Which strain along [0001] under uniaxial stress gives Zn2Cd2SeS3 (P3m1) the band gap I want

The question here is which strain along [0001] under uniaxial stress gives Zn2Cd2SeS3 (P3m1) a band gap of 2.60 eV, within 0.01 eV. I calculated it with mBJ in VASP 6.6.1. All structures come from an earlier relaxation with PBEsol. Runs are possible at 0, +0.5, +1 and +1.5 % and at no other settings.

The first run, at +1.5 %, gives 2.53 eV. Since the starting setting was already an extreme one and the result was too low, I could only move in one direction. The next run, with +1 %, gives 2.57 eV. Drawing a straight line through the last two results puts the target near +0.62 %. So next is +0.5 %, giving 2.60 eV. This meets the target of 2.60 eV within the tolerance, and I stopped after three runs.